The task is to find, among 12 crystals with the Heusler structure, a crystal whose lattice parameter a is 6.0266 Å to within 0.0300 Å. Candidates are computed one by one with r2SCAN in VASP.

For each candidate the mean atomic mass is known in advance, as shown in the following table.

| candidate | mean atomic mass (u) |
|---|---|
| MgCdAg2 | 88.11 |
| TiZn2Pt | 93.43 |
| LiAlAu2 | 106.97 |
| Cu2AuSn | 110.69 |
| VAlFe2 | 47.40 |
| LiGa2Rh | 62.32 |
| TiZn2Pd | 71.26 |
| LiGa2Ag | 63.56 |
| InNi2Ag | 85.02 |
| MnGaNi2 | 60.51 |
| TiZn2Ni | 59.33 |
| Eu2InHg | 154.83 |

In earlier results for crystals with the Heusler structure, candidates with a higher mean atomic mass have mostly had a larger lattice parameter a, which points the search in a useful direction. We calculate MgCdAg2 first and obtain 6.6424 Å. The result lies above the target. We therefore move to TiZn2Ni, with a lower mean atomic mass of 59.33 u, and obtain 5.9493 Å. A straight line through the last two results puts the target at a mean atomic mass of about 62.54 u. Of the candidates left, LiGa2Rh comes nearest (62.32 u), and it gives 6.0076 Å. So this crystal is the answer, matching 6.0266 Å closely enough.